Ionisation energy across films with (11-20) faces: progress toward a match

The question for this part of the work was which of 12 films with (11-20) faces reaches an ionisation energy of 6.5 eV, within 0.2 eV. We answered it with HSE06@PBE calculations in GPAW 26.7.0, one candidate after another. We took the crystal structures as relaxed earlier with PBEsol.

Previous calculations provide the band gap for all candidates, which are summarised in the table that follows.

```
candidate         crystal structure                    film  band gap (eV)
AlGa2As2P(11-20)               P3m1                   4.0 Å            2.5
Mg3TeSeS(11-20)                P3m1                   8.5 Å            3.1
ZnSe(11-20)                wurtzite                   7.9 Å            3.2
NaLiCl2(11-20)                 R-3m                   9.4 Å            5.9
GaAs(11-20)                wurtzite                  10.0 Å            1.8
CsBiClF5(11-20)                   –  8 Å, Cl at the surface            3.8
AlGaInP3(11-20)                P3m1                   5.9 Å            1.2
Cs2SnF6(11-20)                P-3m1                  12.6 Å            7.5
LaLuY2O6(11-20)                P3m1                   5.5 Å            4.1
Ag2IBr(11-20)                   R3m                   6.7 Å            3.0
SiC(11-20)                 wurtzite         6.2 Å, H-capped            4.4
Si5Ge(11-20)                   P3m1         7.8 Å, H-capped            1.9
```

The selection was guided by the trend seen earlier for films with (11-20) faces, in which a larger band gap mostly comes with a higher ionisation energy.

The search opened with GaAs(11-20), which gave 5.5 eV. Since the value lay below the target, the next candidate was Mg3TeSeS(11-20), which has a larger band gap of 3.1 eV, and its calculation returned 6.2 eV. A linear estimate from the latest two points places the target at a band gap of about 3.7 eV, and CsBiClF5(11-20), whose band gap of 3.8 eV is closest among those left, gave 9.6 eV. The last two results, joined by a straight line, suggest a band gap of about 3.2 eV. The nearest remaining candidate is ZnSe(11-20) (3.2 eV), for which we found 6.5 eV. This is the crystal that was sought, so the search ended here after four runs.